### Search over biaxial strain in the (0001) plane for a set mean nearest-neighbour distance in SnS2 (CdI2 type)

This brief seeks the biaxial strain in the (0001) plane that brings the mean nearest-neighbour distance of SnS2 (CdI2 type) to 2.595 Å within 0.002 Å, using LDA in SIESTA. Runs can be performed only at -0.8, 0, +0.8 and +1.6 %.

A first run at 0 % yields 2.584 Å. With the result too low and given that stretching a crystal usually moves its atoms apart, the search moves to +0.8 %: 2.592 Å. That moved towards the target but fell short. Going further, to +1.6 %, gives 2.600 Å. Between +0.8 % and +1.6 % the result crosses 2.595 Å, but no available setting gets close enough. The nearer of the two is +0.8 % (2.592 Å). A straight-line estimate places the target at about +1.10 %.